This part looks for a crystal among 13 crystals of space group I4/mmm whose maximum zone-centre phonon frequency without LO shift is 282.8 cm⁻¹, with a tolerance of 4.0 cm⁻¹. Candidates are calculated one after the other with MEAM, using LAMMPS. For each candidate, the bulk modulus has been calculated before, and the values are given in the table below.

```
candidate  bulk modulus (GPa)
Co3Pd2                 257.99
FeNi2                  177.80
FeCo2Ni2               218.62
FePd3                  175.44
Pd8Mo                  209.51
CoCu2                  159.17
Fe4Ni                  170.63
V8Pt                   166.80
V4Pd5                  196.40
Ni5Pd3                 187.14
Ni8W                   232.80
Co4Pd                  220.90
Co2Ni                  200.14
```

Among crystals of space group I4/mmm, a higher bulk modulus has mostly been found together with a higher maximum zone-centre phonon frequency without LO shift in earlier results, so this helped decide which candidate to try next. For the first candidate, FeCo2Ni2, the calculated maximum zone-centre phonon frequency without LO shift is 418.1 cm⁻¹. This is too high, so the next candidate has a lower bulk modulus: CoCu2, with 159.17 GPa. It gives 213.5 cm⁻¹. The last two results give a straight line. The target lies at a bulk modulus of about 179.31 GPa. Of the candidates left, FeNi2 is closest (177.80 GPa). It gives 280.8 cm⁻¹. This is within the tolerance of the target, so this crystal is the one that was looked for.